Aim: among 13 crystals of space group P2/c, find one with a volume per atom of 12.415 Å³, within 0.400 Å³. Candidates are calculated one by one with r2SCAN in the unnamed code.

The table gives the known mean atomic mass for every candidate.

| candidate | mean atomic mass (u) |
|---|---|
| CaCuAuSn2 | 108 |
| NbFeO4 | 35 |
| TiSiGe | 50 |
| TaNb2In | 120 |
| NbBiO4 | 61 |
| NiWSe4 | 93 |
| AlGaCu2O4 | 36 |
| YTaO4 | 56 |
| ZnSnO3 | 46 |
| DyTaO4 | 68 |
| NiWS4 | 62 |
| SnSiO3 | 39 |
| TiTaV2C4 | 47 |

Since a higher mean atomic mass has mostly meant a larger volume per atom for crystals of space group P2/c in earlier results, the next candidate is picked by its mean atomic mass. NbBiO4 comes first. Its volume per atom is 13.217 Å³. This is too high. The next candidate should have a lower mean atomic mass. YTaO4, at 56 u, gives 12.268 Å³. That matches the target of 12.415 Å³, so this is the crystal sought, found after two runs.